The task is to pick out, from 14 crystals of 5 elements, one with a transverse speed of sound of 1.959 km/s within 0.060 km/s. The candidates are calculated singly with PBEsol in VASP.

Earlier calculations already give the volume per atom of each candidate, listed below.

| candidate | volume per atom (Å³) |
|---|---|
| LaNbSiGeO8 (I-4m2) | 12.28 |
| MgTiZnSnO6 (R3) | 10.86 |
| NaLiGeTeO6 (R3) | 11.84 |
| Al3Ga3Sb2As3P (P31m) | 24.15 |
| LiCdAgSiSe4 (I-4) | 24.20 |
| Sr3Ga3SiGe2H3 (R3) | 18.42 |
| Zn3CdSiSnO8 (R3m) | 11.25 |
| BaSr2CaSb2O (I4mm) | 30.30 |
| BaSrC4S4N4 (C2) | 19.82 |
| AlGa2Cd3As3Se3 (Cm) | 25.19 |
| ZnCd3Te2SeS (Cm) | 28.58 |
| Al3Ga3SbAs3P2 (P31m) | 22.75 |
| BaSrZnTeO6 (F-43m) | 13.04 |
| CsCdCO3F (P-6m2) | 15.57 |

Earlier results for crystals of 5 elements show that those with a larger volume per atom mostly have a lower transverse speed of sound. We use this to guide the choice.

Our first calculation, for NaLiGeTeO6, gives 2.738 km/s. That is too high, so we moved to a crystal with a larger volume per atom: BaSrC4S4N4, at 19.82 Å³. It gives 1.990 km/s. With that, we have found the crystal we wanted, and no further candidates need checking.